# Finding the strain along [11-20] under uniaxial stress that gives TaSi3C4 (P3m1) a desired density

At which strain along [11-20] under uniaxial stress does the density of TaSi3C4 (P3m1) come to 5.809 g/cm³, within a tolerance of 0.004 g/cm³? To answer this, a series of PBEsol calculations was run in GPAW. Calculations are available only at -0.8, 0, +0.8 and +1.6 %, so the answer can be given only in terms of these settings.

The first setting tried is 0 %, which gives 5.778 g/cm³.
The present value is too low. Given that stretching a crystal usually lowers its density, the appropriate step is towards -0.8 %, and the run at that setting returned 5.807 g/cm³.
The result is thus within the tolerance, which concludes the search after two runs.